Biaxial strain in the (001) plane as a means to set the in-plane stress of Si2GeO6 (C222)

At which biaxial strain in the (001) plane does the in-plane stress of Si2GeO6 (C222) come to 1.10 GPa, within 0.30 GPa? This is answered with rigid-ion Morse in LAMMPS. The available runs are limited to -2, -1, +1 and +2 %.

Starting at -1 %, the value is -1.32 GPa. So far the value is too low. It is known that more stretching needs more tensile stress. The search therefore moves to +1 %, which gives 1.29 GPa. This meets the target of 1.10 GPa within the tolerance. The search is complete. Interpolating between the runs gives about +0.85 % for exactly 1.10 GPa.